**Dependence of the strain normal to the plane of Ti3Sn (Cu3Au type) on the biaxial strain in the (001) plane and search for a target value**

The aim is to identify the biaxial strain in the (001) plane for which the strain normal to the plane of Ti3Sn (Cu3Au type) equals 2.3 % to within 0.2 %. This is addressed by calculations with the unnamed code at the HSE06 level. Runs are possible at -1.6, -0.8, +0.8 and +1.6 % only, and no other settings were considered.

The initial run is performed at −0.8 % and gives 1.2 %. The last value was found to be too low. This points to the side of −1.6 %, because a crystal that is stretched in a plane usually gets thinner across it, and a value of 2.3 % was obtained with that setting. Since the deviation from 2.3 % is within the tolerance, this setting was accepted and the search was terminated after two runs.